To identify a crystal with a volume per atom of 21.1 Å³ (tolerance 0.5 Å³) among 13 crystals of space group P4/mmm that contain indium, PET-MAD-S 1.6 calculations were run in UPET for one candidate at a time.

The search was guided by the known mean atomic mass of each candidate, given in the table below.

```
candidate  mean atomic mass (u)
InPt6Sb                   175.9
Ba2NbInO6                  57.8
InAlN2                     42.5
InSb                      118.3
ZnIn2Pt                   122.5
InHF2                      38.5
MgIn                       69.6
Ba2VInO6                   53.6
Ba2TaInO6                  66.6
Al2GaInN4                  36.8
Sc3InN4                    38.2
AlIn                       70.9
Al7InN8                    26.0
```

For crystals of space group P4/mmm that contain indium, previous results indicated that a higher mean atomic mass was mostly accompanied by a larger volume per atom. This trend was used to choose the next candidate.

The first candidate was Sc3InN4, for which the volume per atom came out as 11.6 Å³. The next candidate, InSb, was chosen for its higher mean atomic mass of 118.3 u, because the previous value was too low. It gave 28.6 Å³. A straight line through the last two results placed the target at a mean atomic mass of about 83.0 u. Of the remaining candidates, AlIn came closest (70.9 u) and gave 20.8 Å³. This crystal was therefore the one sought, and the search ended.